Among 11 crystals that contain selenium, the task is to find a crystal whose transverse speed of sound is 3.224 km/s to within 0.020 km/s. The transverse speed of sound is calculated with PET-OMat-S, in UPET 0.3.1, candidate by candidate.

For each candidate, the volume per atom from earlier calculations is as follows.

| candidate | structure | volume per atom (Å³) |
|---|---|---|
| K3BaSe2I | P4/mmm | 44.31 |
| Fe3SeO6 | R3 | 11.31 |
| Ag4TeSeS4 | Cm | 20.28 |
| Cd6TeSe3S2 | P2 | 26.25 |
| Ga2AgAsSeS | C222_1 | 23.98 |
| MgCd3Te2Se2 | P3m1 | 32.47 |
| Cd8TeSe4S3 | R3m | 29.21 |
| Mg4Cd4Te5Se3 | Pm | 32.63 |
| Cd5Se4S | R3m | 29.12 |
| MgCdSeS | Cm | 26.46 |
| GeSnTeSe | P1 | 29.27 |

Among crystals that contain selenium, a larger volume per atom has mostly gone with a lower transverse speed of sound in earlier results. The choice follows this.

1. First comes Cd5Se4S. Its transverse speed of sound is 1.732 km/s.
2. That is too low. The next candidate has a smaller volume per atom: Fe3SeO6 (11.31 Å³), which gives 3.217 km/s.

The result is close enough to the target, and the search among crystals stops here.